# Screening crystals of 5 elements for a chosen minimum direct gap

Calculations with HSE06@PBE in GPAW 26.7.0 were run on 11 crystals of 5 elements, one at a time, to find one whose minimum direct gap reached 0.8 eV within 0.2 eV. Geometry: relaxed with PBEsol prior to the calculations recorded here. The mean atomic mass of each candidate was already known:

```
candidate       structure  mean atomic mass (u)
SiGe2CN4O2             P1                  27.3
HfSiGePbO8           Imm2                  51.2
BaLi2MgP2O8         P-3m1                  26.1
ZnAg2C4S4N4          C2/c                  34.2
Tl2SnPbIBr5          Pmmm                 126.1
Ge3Sn3Te3SeS2          Cm                  91.7
BaNaZrBiO6          F-43m                  55.7
Ge2Pb4TeSe4S         Amm2                 120.8
CsKY2Cd2N4          I-42m                  63.1
LiNbAlSbO6             Pm                  34.5
Ba2SrZr2Nb2O12       R-3m                  48.6
```

Guide for the choice: in earlier results for crystals of 5 elements, those with a higher mean atomic mass mostly had a smaller minimum direct gap.

Started with BaLi2MgP2O8, which gave 6.8 eV. Result too high. Moved to a higher mean atomic mass with Tl2SnPbIBr5 (126.1 u): 0.9 eV. The value fell within the tolerance, so the search ended with this crystal.